### Tuning the density of Zr2VWO8 (Cmmm) by biaxial strain in the (001) plane

This search looks for the biaxial strain in the (001) plane that gives Zr2VWO8 (Cmmm) a density of 6.36 g/cm³, within 0.01 g/cm³. All runs use r2SCAN in VASP. The available settings are -1.5, -1, -0.5 and 0 %. No others can be run.

First setting 0 %. The value comes out as 6.24 g/cm³.

Stretching a crystal usually lowers its density. The value so far is too low. So -1 % is tried next. It gives 6.32 g/cm³.

The last two points on a straight line give about -1.50 % for the target. The run goes to -1.5 %, the nearest option, and gives 6.36 g/cm³.

The target was 6.36 g/cm³. This result is within the tolerance. No further runs are needed.